Finding a target shear modulus among crystals of space group Pm

Among 17 crystals of space group Pm, which one has a shear modulus of 61.7 GPa to within 3.0 GPa? We calculate the shear modulus with SevenNet-0 in SevenNet 0.13.0, taking one candidate at a time. We begin from the formation energy of the candidates, taken from earlier calculations and given in the table that follows.

| candidate | formation energy (eV/atom) |
|---|---|
| Co3PdSi2Ge2 | −0.420 |
| GdY3Al4O12 | −3.339 |
| Lu2SiGeO7 | −2.972 |
| Zr3HfSi4 | −0.914 |
| Ti3Co2NiSiGe2 | −0.732 |
| ZrHfTi2Si4 | −0.835 |
| Ta3AgW4 | −0.014 |
| CoPtIr2Si4 | −0.691 |
| Co2Pd2Si3Ge | −0.549 |
| Zn3Ni4Si3 | −0.398 |
| AlGaSbP | −0.291 |
| InBSbAs | 0.172 |
| ZrHf2Ti3Al2Ni | −0.313 |
| TiSi2SnO8 | −2.414 |
| Ga3In3SbAs5 | −0.242 |
| ZrHfTa2O8 | −2.946 |
| HfCo2NiSi4 | −0.468 |

To guide the choice, we rely on earlier results for crystals of space group Pm: in these, a higher formation energy is mostly found together with a lower shear modulus.

The first candidate is Co2Pd2Si3Ge. Its shear modulus is 45.5 GPa. Since the value is too low, we choose Zr3HfSi4, which has a lower formation energy of −0.914 eV/atom. The calculation yields 58.8 GPa. With this value inside the tolerance, the search is complete after two runs, and this crystal is the one sought.